Which of the crystals that contain hafnium has the wanted Debye temperature

Among 9 crystals that contain hafnium, one is sought whose Debye temperature lies within 20.00 K of 579.18 K. Candidates are calculated one after the other, using HSE06 in the unnamed plane-wave code. For all candidates, the mean atomic mass is known in advance. It is listed here.

```
candidate         mean atomic mass (u)
HfZn3Ga3 (R-3m)                   83.4
HfTi2C3 (Immm)                    51.7
HfVSn2O8 (Immm)                   49.6
HfV3C4 (Pm-3m)                    47.4
Hf2AlN (R-3m)                     99.5
HfZn3Al3 (R-3m)                   65.1
HfTi3CN3 (Pm-3m)                  47.0
HfTa3CN3 (Pm-3m)                  96.9
HfTi2N (Cmmm)                     72.1
```

The choice is guided by earlier results for crystals that contain hafnium. In these, a higher mean atomic mass mostly comes with a lower Debye temperature.

1. The search starts with Hf2AlN. The result is 404.75 K.
2. The value falls short. Moving to a lower mean atomic mass, the next candidate is HfZn3Ga3 (83.4 u). It gives 321.10 K.
3. The result for HfZn3Ga3 moved away from the target, against the rule of thumb. The mean atomic mass is not all that counts. As that fell short of the target, HfVSn2O8 followed, a crystal with a lower mean atomic mass (49.6 u), and it gave 570.01 K.

This crystal is the match. The search took three runs.